The question addressed here is what biaxial strain in the (0001) plane gives Cd6TeSe2S3 (P3m1) a density of 5.277 g/cm³, allowing a deviation of 0.010 g/cm³. It is answered by calculations with Stillinger-Weber in LAMMPS 22 Jul 2025. The setting may take the values -1.5, -0.75, 0, +0.75 and +1.5 % and no others.

A first calculation at 0 % gives a value of 5.385 g/cm³. The result up to this point is too high. Given that stretching a crystal usually lowers its density, the setting +1.5 % is taken next, and it gives 5.272 g/cm³. The tolerance is satisfied with this run, which concludes the search after two runs.